At what biaxial strain in the (100) plane does the volume per atom of TiSiO4 (C2) come to 19.04 Å³, within 0.02 Å³? To answer this, we ran calculations with PBE in VASP at a sequence of settings. The calculations could only be carried out at 0, +0.5, +1 and +1.5 %, so the answer has to be read from these settings.

The first run, at 0 %, gave 18.94 Å³.

Since stretching a crystal usually gives it more volume, and the value found so far was too low, the search shifted to +0.5 %, where the result was 19.04 Å³. That is close enough to the target of 19.04 Å³, and no further runs were needed.